To find an ionisation energy of 5.9 eV, within 0.1 eV, among 10 films that contain oxygen, I ran revPBE calculations in Quantum ESPRESSO for one candidate after another. Structural relaxation was carried out separately, with PBE, prior to these calculations. From earlier calculations, the band gap is already available for all candidates:

```
candidate       crystal structure                     film  band gap (eV)
ScAlGa2O6(100)                  –  12 Å, Sc at the surface          3.441
Y2O3(11-20)                 P-3m1                   11.0 Å          2.726
AlGa2InO6(100)                  –  12 Å, In at the surface          2.392
KLaPdO3(100)                 C2/m                   19.6 Å          0.326
ZrHfO4(010)                  Cmmm                   13.8 Å          3.499
SiO2(001)                  rutile                    5.4 Å          4.274
AlGaO3(100)                     –  12 Å, Al at the surface          3.095
ZnO(110)                        –  10 Å, Zn at the surface          1.248
Zn2CdO3(110)                    –  10 Å, Cd at the surface          0.452
La2O3(0001)                 P-3m1                    6.2 Å          3.891
```

The choice of the next candidate is guided by earlier results for films that contain oxygen, in which a larger band gap mostly coincided with a higher ionisation energy.

The calculation for AlGa2InO6(100), the first candidate, gives 6.5 eV. That is too high, so the next candidate should have a smaller band gap: Zn2CdO3(110), at 0.452 eV. It gave 5.1 eV. A linear estimate from the last two results points to a band gap near 1.561 eV. The closest remaining candidate is ZnO(110), at 1.248 eV, which gives 5.9 eV. This is close enough: ZnO(110) gives 5.9 eV, so no further candidates were calculated.